### Screening crystals of two elements for a wanted maximum zone-centre phonon frequency without LO shift

For a set of 12 crystals of two elements, the task is to find one with a maximum zone-centre phonon frequency without LO shift of 179.14 cm⁻¹, within 20.00 cm⁻¹. Candidates are calculated one by one with PBE+D3(BJ) in VASP.

The mean nearest-neighbour distance of each candidate is known from earlier calculations and is listed in the table below.

| candidate | mean nearest-neighbour distance (Å) |
|---|---|
| RbBr (CsCl type) | 3.5583 |
| LaI2 (I4/mmm) | 3.3386 |
| WGe2 (I4/mmm) | 2.6821 |
| ZnCl2 (P4_2/nmc) | 2.2896 |
| MgSe (zinc blende) | 2.5597 |
| PtAs2 (I4/mmm) | 2.7094 |
| As2Se3 (R-3m) | 2.6582 |
| NbSe2 (P6_3/mmc) | 2.5941 |
| NiO2 (P-3m1) | 1.8805 |
| PbO (P4/nmm) | 2.3419 |
| V2O5 (P2_1/m) | 1.7054 |
| CdI2 (R-3m) | 3.0007 |

The next candidate was chosen using a trend from earlier results for crystals of two elements: a larger mean nearest-neighbour distance mostly goes with a lower maximum zone-centre phonon frequency without LO shift.

For the first candidate, ZnCl2, the result is 309.27 cm⁻¹.

This is too high, so a crystal with a larger mean nearest-neighbour distance is next: NbSe2, whose mean nearest-neighbour distance is 2.5941 Å. It gives 302.20 cm⁻¹.

Since the value is too high, the next candidate is PtAs2, with a larger mean nearest-neighbour distance of 2.7094 Å. Its result is 172.25 cm⁻¹.

The result matches the target of 179.14 cm⁻¹ within the tolerance, so this crystal is the one sought.